Using LDA in VASP, we determined the strain along [001] under uniaxial stress required for the mean nearest-neighbour distance of MnFeNi6 (P4/mmm) to equal 2.418 Å within 0.002 Å. Runs are available at 0, +1, +2 and +3 % and at no other settings.

An initial calculation at 0 % returned 2.435 Å. An extreme setting was used for the first run, and its value exceeded the target. The remaining candidates therefore all lay to one side of it. Moving to +1 % gave 2.429 Å. A straight line through the last two points reaches the target at about +2.8 %. The nearest available setting is +3 %, which gave 2.413 Å. From a linear estimate through the last two runs, the target should be reached at roughly +2.4 %. At +2 %, the closest accessible setting, the value was 2.421 Å. Although the target of 2.418 Å is bracketed by the results for +2 % and +3 %, two neighbouring settings, neither lies within the tolerance, so the search stops without a match. The closest result is 2.421 Å, obtained with +2 %. Interpolating linearly, the target would be reached at roughly +2.4 %.